To find the biaxial strain in the (001) plane that gives TaMoSi3Ge (Amm2) a volume per atom of 14.56 Å³ (within 0.03 Å³), I ran VASP with PBEsol at several settings. The calculations can only be done at -1.5, -0.75, 0, +0.75 and +1.5 %, so those are the values to pick from.

First I tried 0 %. The result was 14.23 Å³. So far the value is too low. Since stretching a crystal usually gives it more volume, the next setting should be +1.5 %. It gives 14.57 Å³. So +1.5 % does it, with 14.57 Å³. In total I needed two runs. Between the runs, an interpolation puts exactly 14.56 Å³ near +1.456 %.